Search among 10 crystals that contain barium for a formation energy of -0.548 eV/atom, tolerance 0.090 eV/atom. Method: PBE in GPAW 26.7.0, one candidate per run. The table lists the volume per atom for each candidate, from earlier calculations.

| candidate | volume per atom (Å³) |
|---|---|
| BaCaTa2O6 (I-42m) | 13.520 |
| BaCaAl4Ga4 (Cmmm) | 21.886 |
| Ba3SrBi2 (Immm) | 45.025 |
| BaMgCd4Sb4 (P2/m) | 30.283 |
| BaSeS (Cc) | 32.193 |
| BaPbSeS (R3m) | 31.859 |
| BaAl2SnO6 (R3) | 11.710 |
| Ba2SnO4 (I4/mmm) | 16.966 |
| BaCu2As2 (I4/mmm) | 21.180 |
| BaTi2SnO6 (Pmm2) | 15.198 |

Earlier results for crystals that contain barium show that a larger volume per atom mostly goes with a higher formation energy. This guides the choice.

First candidate: BaMgCd4Sb4. Its formation energy is -0.320 eV/atom.

Above target. Next candidate: BaCaAl4Ga4, whose volume per atom is smaller at 21.886 Å³. Result: -0.331 eV/atom.

Too high. We choose BaCu2As2, with a smaller volume per atom of 21.180 Å³. It gives -0.515 eV/atom.

This is the crystal that was looked for. The search ends after three runs.